Among 11 films that contain silicon, the question is which has an electron affinity of 2.212 eV, within 0.100 eV. To answer it, candidates are calculated in turn with WC in SIESTA. Previous calculations provide the band gap of each candidate. They are listed in the table below.

| candidate | crystal structure | film | band gap (eV) |
|---|---|---|---|
| Si3H(111) | – | 10 Å, H-capped, H at the surface | 1.1 |
| SnSiO4(010) | Cmmm | 12.9 Å | 1.2 |
| Si3Sn(100) | Pmn2_1 | 6.0 Å, H-capped | 1.4 |
| SiGe(110) | zinc blende | 9.9 Å, H-capped | 1.1 |
| Y2Si3N4O3(100) | P-42_1m | 3.8 Å | 2.7 |
| Si3N4(0001) | P6_3/m | 7.3 Å | 1.7 |
| Si3Cl(111) | – | 10 Å, H-capped, Cl at the surface | 0.9 |
| Si3F(111) | – | 10 Å, H-capped, F at the surface | 0.8 |
| SiGe2Sn(11-20) | R3m | 4.1 Å, H-capped | 1.9 |
| Si7C(11-20) | P3m1 | 3.6 Å | 0.7 |
| Si3Br(111) | – | 10 Å, H-capped, Br at the surface | 0.8 |

To choose among the candidates, we use what earlier results for films that contain silicon show: a larger band gap mostly comes with a smaller electron affinity. The first candidate is Si3Br(111), with an electron affinity of 4.365 eV. Since the result lies above the target, we turn to a crystal with a larger band gap. This is SiGe2Sn(11-20), at 1.9 eV, and it gives 3.052 eV. The last two points, on a straight line, reach the target at a band gap near 2.6 eV. The nearest candidate still untried is Y2Si3N4O3(100) (2.7 eV), which gives 2.249 eV. This crystal is the one that was looked for, so the search ends here.